Calculations with r2SCAN+D3(BJ) in VASP were performed for one candidate at a time, to identify which of 16 crystals that contain sulfur has a minimum direct gap of 3.4 eV within 0.1 eV.

Earlier calculations give the following values of the mean nearest-neighbour distance for the candidates.

| candidate | structure | mean nearest-neighbour distance (Å) |
|---|---|---|
| LiGeBS4 | I-4 | 2.0372 |
| W2TeSe2S | Cm | 2.5008 |
| Ti2Sn2SeS7 | P3m1 | 2.5082 |
| ZrS2 | CdI2 type | 2.5622 |
| WSeS | P-6m2 | 2.4685 |
| Bi3SbTeSe3S2 | Cm | 2.8262 |
| As4TeSeS4 | Imm2 | 2.3307 |
| W2TeSe2S | P3m1 | 2.5257 |
| Sn2Se3S | Pc | 2.6435 |
| Mo2SeS3 | Cm | 2.4185 |
| PtSn2S6 | C2/m | 2.4632 |
| PtSeS | P2_1/m | 2.4250 |
| PtSnS4 | P3m1 | 2.4740 |
| ZrS2 | P6_3mc | 2.5625 |
| PtSnS4 | C2/m | 2.4221 |
| Bi2Te2S | R-3m | 3.0154 |

For crystals that contain sulfur, earlier results indicate that the minimum direct gap tends to be smaller when the mean nearest-neighbour distance is larger. This was used to select the next candidate.

Starting with ZrS2 (P6_3mc), the minimum direct gap comes out as 1.8 eV. The result is too low. The next candidate, LiGeBS4, has a smaller mean nearest-neighbour distance (2.0372 Å) and gives 3.4 eV. The result matches the target of 3.4 eV within the tolerance, so this is the crystal sought.